At what biaxial strain in the (001) plane does the band gap of C (diamond) reach 3.621 eV, to within 0.020 eV? We answer this with calculations using PBEsol in VASP. We are restricted to the settings -3, -2, -1 and 0 %, and no other runs can be performed.

Our first run is made at 0 %, and it gives 4.023 eV. The value from the first run, made at an extreme setting, is too high. Because no setting lies further out on that side, the search must turn toward the others, and the next run, with -2 %, gives 3.763 eV.

Drawing a straight line through the last two results, we expect the target near -3.1 %. We therefore run at -3 %, the closest setting available, and obtain 3.626 eV. Since this is close enough to the target of 3.621 eV, no further runs are needed.